The aim here is to identify, among 10 crystals that contain gallium, a crystal whose band gap equals 1.97 eV within 0.08 eV. Candidates are calculated one after another with PBE+D3(BJ) in VASP. The crystal structures had been relaxed beforehand with PBEsol. The mean atomic mass of each candidate, already known, is listed in the following table.

| candidate | structure | mean atomic mass (u) |
|---|---|---|
| La4Al3GaO12 | R-3 | 45 |
| AlGaIn2N4 | Cm | 48 |
| Ga2PN | R3m | 46 |
| AlGaInAs3 | P3m1 | 73 |
| AlGa2P3 | P3m1 | 43 |
| GaIn3As2P2 | Cm | 78 |
| Al2GaInN4 | P-42m | 37 |
| GaP | wurtzite | 50 |
| SrGa4 | I4/mmm | 73 |
| GaIn2SbAs4 | I-4 | 90 |

For crystals that contain gallium, earlier results suggest that a higher mean atomic mass usually accompanies a smaller band gap, and the candidates are chosen with this in mind.

1. The search begins with Ga2PN, whose band gap is calculated to be 0.00 eV.
2. Being too low, this value points to a crystal with a lower mean atomic mass. Al2GaInN4, with 37 u, is calculated next and gives 1.94 eV.

With this value, the crystal meets the target of 1.97 eV and the search is complete after two runs.